Among 12 crystals that contain cobalt, the task is to find a crystal whose mean nearest-neighbour distance is 2.6514 Å to within 0.0100 Å. The mean nearest-neighbour distance is calculated with r2SCAN, in the unnamed plane-wave code, candidate by candidate.

Known values of mean atomic mass for all candidates are as follows.

<table>
<tr><th>candidate</th><th>structure</th><th>mean atomic mass (u)</th></tr>
<tr><td>TiBeCo2</td><td>Heusler</td><td>44</td></tr>
<tr><td>TaNbCo6</td><td>P-6m2</td><td>78</td></tr>
<tr><td>TiCo2Hg</td><td>Heusler</td><td>92</td></tr>
<tr><td>CoNiSi2</td><td>P2_1</td><td>43</td></tr>
<tr><td>Al2Ga2CoAu</td><td>R-3m</td><td>75</td></tr>
<tr><td>In2Co</td><td>P4/mmm</td><td>96</td></tr>
<tr><td>ZrTiCo2P2</td><td>P-4m2</td><td>53</td></tr>
<tr><td>CoNi3Cu4</td><td>R3m</td><td>61</td></tr>
<tr><td>TiCoSb</td><td>half-Heusler</td><td>76</td></tr>
<tr><td>MnCoF6</td><td>R-3</td><td>28</td></tr>
<tr><td>AlGaCo2</td><td>P4/mmm</td><td>54</td></tr>
<tr><td>Zr2CoNi2RuSi4</td><td>C222</td><td>57</td></tr>
</table>

The choice is guided by earlier results for crystals that contain cobalt: where the mean atomic mass is higher, the mean nearest-neighbour distance is mostly larger too.

Candidate one is TaNbCo6: 2.4563 Å. The result falls short, so a higher mean atomic mass is tried: In2Co, at 96 u, gives 2.6572 Å. This crystal is the one sought, and the search ends.